Goal: the strain along [0001] under uniaxial stress at which Ni2H (R-3m) has a transverse strain of -0.16 %, within 0.03 %. Calculations with PBE in VASP 6.6.1. Choice of setting is restricted to -1, -0.5, +0.5 and +1 %.

Start at -0.5 %, giving 0.15 %. Because a crystal that is stretched in one direction usually shrinks across it and the current value is too high, +0.5 % is tried next. It gives -0.15 %. That meets the target of -0.16 % within tolerance after two runs. Search complete.